## Finding the biaxial strain in the (001) plane that gives Si5GeN8 (I-4) a target mean nearest-neighbour distance

For Si5GeN8 (I-4), we search for the biaxial strain in the (001) plane that gives a mean nearest-neighbour distance of 1.765 Å within 0.001 Å, using MACE-MPA-0 in MACE 0.3.16. For this question, the data set offers runs at 0, +1, +2 and +3 % and nowhere else.

The first run, at 0 %, gives 1.758 Å.
The value so far is too low. Since stretching a crystal usually moves its atoms apart, the search moves to +2 %, which gives 1.771 Å.
A straight line through the last two runs reaches the target at about +1.1 %. The nearest available setting is +1 %, which gives 1.765 Å.
With this result inside the tolerance, the search is complete.

The table below lists every run described above, in the order we made them.

```
strain (%)  mean nearest-neighbour distance (Å)
0                                         1.758
2                                         1.771
1                                         1.765
```